We now ask which of 8 crystals of the CsCl type has a maximum zone-centre phonon frequency without LO shift of 239 cm⁻¹, within 7 cm⁻¹, calculating the maximum zone-centre phonon frequency without LO shift for one candidate at a time with PBE in Quantum ESPRESSO 7.5. The following table summarises the volume per atom for all candidates, as obtained in earlier calculations.

| candidate | volume per atom (Å³) |
|---|---|
| SrMg | 36.68 |
| HfPb | 23.83 |
| AlCo | 11.57 |
| MgPd | 16.11 |
| CdAu | 19.47 |
| HfRu | 17.14 |
| AlIr | 13.72 |
| AlRh | 13.53 |

Among crystals of the CsCl type, a larger volume per atom has mostly gone together with a lower maximum zone-centre phonon frequency without LO shift in earlier results. We use this trend to decide which candidate to try next. Beginning with CdAu, we find a maximum zone-centre phonon frequency without LO shift of 109 cm⁻¹. As the last result is too low, we pick AlCo, whose volume per atom of 11.57 Å³ is smaller, and find 328 cm⁻¹. By a linear estimate from the last two results, the target should lie at a volume per atom of about 14.78 Å³. The candidate left that comes nearest is AlIr, with 13.72 Å³, and its result is 278 cm⁻¹. The straight line through the two most recent results reaches the target at a volume per atom of about 15.40 Å³. Choosing the nearest remaining crystal, MgPd with 16.11 Å³, we find 235 cm⁻¹. Since this is within the tolerance of the target, this crystal is the one we were looking for.